# Screening crystals of space group Amm2 that contain nitrogen for a target density

We have 13 crystals of space group Amm2 that contain nitrogen and want one with a density of 12.1 g/cm³, allowing 0.3 g/cm³. Calculations with PBE in CP2K 2026.2 are made for one candidate at a time.

Each candidate's mean atomic mass is already available. The table below collects these values.

```
candidate,mean atomic mass (u)
Ti3VCN3,31.1
Al2B2SbN3,29.9
ZrHfTiCN2,59.6
Hf3TiN2,101.9
Ta2WCN2,97.6
Hf3VCN3,80.1
TaNbN2,75.5
Ta2Nb3N5,71.1
Nb3CN2,53.1
Nb3Mo2C2N3,53.7
In2B2SbN3,51.9
ZrHf2Ti3C2N4,56.0
Zr3VCN3,47.3
```

We let earlier results for crystals of space group Amm2 that contain nitrogen guide the choice. In those, a higher mean atomic mass mostly came with a higher density. Starting with Ti3VCN3, we obtain 5.4 g/cm³. The result is below the target. We therefore try Ta2Nb3N5, with a higher mean atomic mass of 71.1 u, and obtain 10.8 g/cm³. Joining the last two results by a straight line, we expect the target at a mean atomic mass near 80.7 u. The closest remaining candidate is Hf3VCN3 (80.1 u), which gives 11.9 g/cm³. That is close enough to the target of 12.1 g/cm³, so this crystal is our answer.